At which biaxial strain in the (0001) plane does the density of Hf3SnS8 (P-3m1) attain 5.568 g/cm³, within a tolerance of 0.010 g/cm³? This question is addressed by SevenNet-l3i5+D3(BJ) calculations in SevenNet. In the present work, only the settings 0, +1, +2 and +3 % were accessible to calculation.

A first calculation is made at 0 %, giving 5.790 g/cm³. The value obtained so far is too high. Since stretching a crystal usually lowers its density, the next run used +2 %, which gave 5.641 g/cm³. The straight line through the preceding two runs meets the target at roughly +3.0 %. At the nearest available setting, +3 %, the result is 5.571 g/cm³. With this result inside the tolerance, the search is complete after three runs in total.